## Target uniaxial stress for TiTaAlC (R3m) and the strain along [11-20] under uniaxial stress that yields it

The uniaxial stress of TiTaAlC (R3m) depends on the strain along [11-20] under uniaxial stress. Which strain along [11-20] under uniaxial stress gives 5.506 GPa, within 0.700 GPa? PBE calculations in VASP are used to find out. Runs are available only at -3, -1.5, +1.5 and +3 %.

Run 1 at -3 % gives -9.258 GPa. So far the value is too low. The search moves to -1.5 % because more stretching needs more tensile stress. Result: -4.481 GPa.

A straight line through the last two runs reaches the target at about +1.6 %. The nearest setting available is +1.5 %. It gives 3.937 GPa. That step was too small. The next run goes further, to +3 %. It gives 7.239 GPa. Result: no setting found. The target, 5.506 GPa, sits between the values for the neighbouring settings +1.5 % and +3 %. +1.5 % is nearest with 3.937 GPa. A linear estimate places 5.506 GPa at about +2.2 %.